# Picking a crystal by maximum zone-centre phonon frequency without LO shift from among crystals of space group Amm2

The question here is which of 9 crystals of space group Amm2 has a maximum zone-centre phonon frequency without LO shift of 599.1 cm⁻¹, within 20.0 cm⁻¹. We calculate the maximum zone-centre phonon frequency without LO shift one candidate at a time with SevenNet-l3i5 in SevenNet. The mean atomic mass is known for each crystal on the list:

| candidate | mean atomic mass (u) |
|---|---|
| Zr2HfTaO8 | 55.8 |
| Ga4Bi3As | 122.6 |
| TaPb2BiO6 | 90.0 |
| NaNbO3 | 32.8 |
| KScZr2O6 | 36.2 |
| CaCdS2O8 | 28.7 |
| Fe4Ge7Sn | 70.9 |
| KLaZr2O6 | 45.6 |
| Zr2HfNbO8 | 48.5 |

To choose the next candidate, we lean on earlier results for crystals of space group Amm2, which show that those with a higher mean atomic mass mostly have a lower maximum zone-centre phonon frequency without LO shift.

Starting with Fe4Ge7Sn, the maximum zone-centre phonon frequency without LO shift is 257.8 cm⁻¹. This is below the target. The next crystal is NaNbO3, whose mean atomic mass of 32.8 u is lower. It gives 629.5 cm⁻¹. If we draw a straight line through the last two points, the target sits near a mean atomic mass of 35.9 u. The nearest remaining candidate is KScZr2O6, at 36.2 u, which gives 758.8 cm⁻¹. KScZr2O6 doesn't follow the rule of thumb, since its result lies further from the target. So there is more to it than the mean atomic mass. Since the value is too high, we try Zr2HfTaO8, which has a higher mean atomic mass of 55.8 u. Result: 598.2 cm⁻¹. This is the one, so we stop the search here.